**Search over strain along [0001] under uniaxial stress for a target band gap in MnGeO3 (R-3)**

We looked for the strain along [0001] under uniaxial stress at which MnGeO3 (R-3) has a band gap of 3.482 eV, to within 0.007 eV, using HSE06 in VASP. The structures used here had been relaxed beforehand with r2SCAN. The possible settings were -3.6, -2.4, -1.2 and 0 %, and runs were restricted to these.

The search began at -2.4 %. The result was 3.437 eV. The value was below the target. Since the direction was not yet known, we tried -3.6 % next and got 3.382 eV. The last two runs, joined by a straight line, pointed to about -1.4 %. The next run was at -1.2 %, the nearest available setting, and gave 3.487 eV. It lay within the tolerance, and the search stopped there.